# Tuning of AlN (zinc blende) toward a target mean nearest-neighbour distance by means of the strain along [111] under uniaxial stress

The strain along [111] under uniaxial stress at which the mean nearest-neighbour distance of AlN (zinc blende) reaches 1.895 Å, within 0.001 Å, is determined from calculations with r2SCAN in VASP 6.6.1. The settings accessible to the calculations are restricted to -0.75, 0, +0.75 and +1.5 %.

Starting at −0.75 %, the calculation yields 1.883 Å.

Because stretching a crystal usually moves its atoms apart, and the current value is too low, the search was moved to 0 %. There, 1.891 Å was obtained.

Since the last step was in the right direction but insufficient, the setting is moved on to +1.5 %, giving 1.895 Å.

Since the deviation from 1.895 Å is within the tolerance, this setting was accepted and the search was terminated after three runs.